The transverse speed of sound of 14 crystals that contain aluminium is calculated one by one with MACE-MPA-0 in MACE until one comes to 3.60 km/s within 0.07 km/s.

For every candidate the mean atomic mass is available beforehand:

| candidate | mean atomic mass (u) |
|---|---|
| Y3AlO6 (R3) | 39 |
| AlCuO2 (R3m) | 31 |
| Al2FeCo4W (R-3m) | 66 |
| AlGaO3 (cubic perovskite) | 29 |
| TiAlAg (I4mm) | 61 |
| AlCu2Pt (I-4m2) | 87 |
| AlGa4P5 (I-4) | 46 |
| TaNbAl2O8 (Immm) | 38 |
| MgAl10In (C2/m) | 34 |
| AlCoCu (P3m1) | 50 |
| AlGa2P3 (P3m1) | 43 |
| AlGa5N6 (Cm) | 38 |
| Al2B3Sb5 (C2) | 70 |
| AlIn2P2N (P3m1) | 55 |

The candidates are crystals that contain aluminium. Earlier results for crystals that contain aluminium indicate that a higher mean atomic mass mostly comes with a lower transverse speed of sound, and this guides which candidate is tried. Starting with TaNbAl2O8, the calculated transverse speed of sound is 4.24 km/s. This is too high, so a crystal with a higher mean atomic mass is next: AlIn2P2N, with 55 u. It gives 2.77 km/s. The last two results, joined by a straight line, point to a mean atomic mass of about 45 u. Of the remaining crystals, AlGa4P5 (46 u) is nearest, with 3.38 km/s. By linear estimate from the last two results, the target lies near a mean atomic mass of 43 u. The closest remaining candidate, AlGa2P3 at 43 u, gives 3.48 km/s. This is too low, so a crystal with a lower mean atomic mass is next: Y3AlO6, with 39 u. It gives 3.71 km/s. The search did not find the wanted crystal. Its mean atomic mass should fall between 39 u and 43 u, going by the rule followed and the results from five runs. No candidate left untried lies in that interval. The closest result was for Y3AlO6, with 3.71 km/s.